Aim: to find which of 10 tantalum vacancies has a defect formation energy of 3.9 eV, within 0.1 eV. The defect formation energy is calculated with rev-vdW-DF2 in VASP, one candidate at a time. The outward shift of the neighbours of each candidate is known from earlier calculations and is listed below.

```
candidate  crystal structure                                      defect  mean outward shift of neighbours (Å)
TaMoSeS3                P3m1                Ta vacancy, cell of 23 atoms                                 0.042
TaWSe2S2                P3m1                Ta vacancy, cell of 23 atoms                                 0.047
TaWTe4                 P-6m2                Ta vacancy, cell of 23 atoms                                 0.019
TiTa2MoS8               Pmm2  Ta vacancy (site 2 of 2), cell of 23 atoms                                 0.045
TaWSe4                 P-3m1                Ta vacancy, cell of 35 atoms                                -0.061
TaPtSnS6                P3m1                Ta vacancy, cell of 35 atoms                                -0.015
TaMoTe4                P-6m2                Ta vacancy, cell of 23 atoms                                 0.020
TaWS4                  P-6m2                Ta vacancy, cell of 23 atoms                                 0.030
TaWSe3S                 P3m1                Ta vacancy, cell of 23 atoms                                 0.042
HfTaSe4                P-3m1                Ta vacancy, cell of 23 atoms                                -0.047
```

Among tantalum vacancies, earlier calculations indicate that a larger outward shift of the neighbours usually goes with a higher defect formation energy, and the search is guided accordingly. First to be calculated is the Ta vacancy in TaMoSeS3, with 5.4 eV. This is too high, so a crystal with a smaller outward shift of the neighbours is taken next: the Ta vacancy in TaPtSnS6, with -0.015 Å. It gives 3.9 eV. The result matches the target of 3.9 eV, so this crystal is the one looked for, found after two runs.